**The minimum direct gap of films with (110) faces: looking for a target value**

Out of 12 films with (110) faces, I looked for one with a minimum direct gap of 3.6 eV, within 0.2 eV. Each candidate was calculated in turn using r2SCAN+rVV10 in the unnamed code.

The table below lists the mean nearest-neighbour distance of each candidate, taken from earlier calculations.

| candidate | crystal structure | film | mean nearest-neighbour distance (Å) |
|---|---|---|---|
| SrGeF6(110) | Fm-3m | 8.9 Å | 1.8650 |
| Si2N2O(110) | Cmc2_1 | 9.4 Å | 1.6455 |
| PbSe(110) | rock salt | 13.2 Å | 2.8781 |
| TiO2(110) | Pbcn | 3.5 Å | 1.7868 |
| Cs2SiF6(110) | Fm-3m | 9.4 Å | 1.9983 |
| Cs2PtBr6(110) | – | 8 Å, Br at the surface | 2.7457 |
| Ti3Pb2O8(110) | C2/m | 16.0 Å | 1.9570 |
| ScN(110) | zinc blende | 5.1 Å | 2.0348 |
| BeO(110) | P4_2/mnm | 11.4 Å | 1.5511 |
| BP(110) | zinc blende | 20.9 Å | 1.9459 |
| Cs2PtBr4F2(110) | – | 8 Å, F at the surface | 2.4718 |
| GaP(110) | zinc blende | 11.7 Å | 2.3327 |

Among films with (110) faces, previous results show that the minimum direct gap is mostly smaller where the mean nearest-neighbour distance is larger, so the choice was guided by the mean nearest-neighbour distance.

The first candidate is GaP(110), and its minimum direct gap comes out as 2.0 eV. As this is too low, a crystal with a smaller mean nearest-neighbour distance was needed, and Ti3Pb2O8(110), at 1.9570 Å, gives 2.4 eV. Since the result is too low, I moved to Si2N2O(110), whose mean nearest-neighbour distance is smaller at 1.6455 Å, and this gives 4.4 eV. The last two results give a linear estimate of about 1.7701 Å for the mean nearest-neighbour distance. Among those left, TiO2(110) comes nearest at 1.7868 Å, and its result is 3.7 eV. The result is within the tolerance of the target, which means this is the crystal being looked for. The search took four runs.